We look among 13 crystals that contain tin for one with a band gap of 1.4 eV, within 0.1 eV. The candidates are calculated one after the other with LAK, using VASP. Before these calculations, the structures were relaxed with r2SCAN. As a guide, the table below shows the mean atomic mass of each candidate, known beforehand.

\begin{tabular}{lr}
\hline
candidate & mean atomic mass (u) \\
\hline
SnC (P6\_3mc) & 65.4 \\
Cs2GeSnBr6 (P4/mmm) & 93.7 \\
SiSnAs2 (I-42d) & 74.2 \\
KSnI3 (cubic perovskite) & 107.7 \\
SiSn3O8 (P-4m2) & 42.7 \\
Mg2GeSnSe6 (R3) & 71.4 \\
HfSnO4 (I4\_1/a) & 60.2 \\
CuAuSn2 (R3) & 124.5 \\
Sr2TiSnO6 (P4/mmm) & 43.8 \\
Ni3Sn (Fm-3m) & 73.7 \\
InAuSn (I4/mmm) & 143.5 \\
Cu5AuSn2 (Amm2) & 94.0 \\
MoSnS4 (Cmmm) & 57.1 \\
\hline
\end{tabular}

Among crystals that contain tin, a higher mean atomic mass has mostly gone together with a smaller band gap in earlier results, and this is used to choose among the candidates. The search begins with SiSnAs2, for which the calculation gives 0.0 eV. Since the value falls short of the target, the next candidate should have a lower mean atomic mass. This is Sr2TiSnO6, at 43.8 u, which yields 3.5 eV. Assuming a straight line through the last two results gives an estimated mean atomic mass of 62.0 u. Of the candidates still open, HfSnO4, with 60.2 u, is closest. It gives 4.1 eV. Here the rule of thumb fails, as HfSnO4 is further from the target. Since mean atomic mass is not all that counts, we proceed with the search. Since the value exceeds the target, the next candidate should have a higher mean atomic mass. This is Ni3Sn, at 73.7 u, which yields 0.0 eV. The last two results, taken on a straight line, point to a mean atomic mass of about 69.1 u. We therefore take Mg2GeSnSe6, whose mean atomic mass of 71.4 u is nearest, and obtain 0.7 eV. That is too low, so the next candidate is a crystal with a lower mean atomic mass: SnC, whose mean atomic mass is 65.4 u. It gives 1.5 eV. This crystal is therefore the one we were looking for, and no further candidates need checking.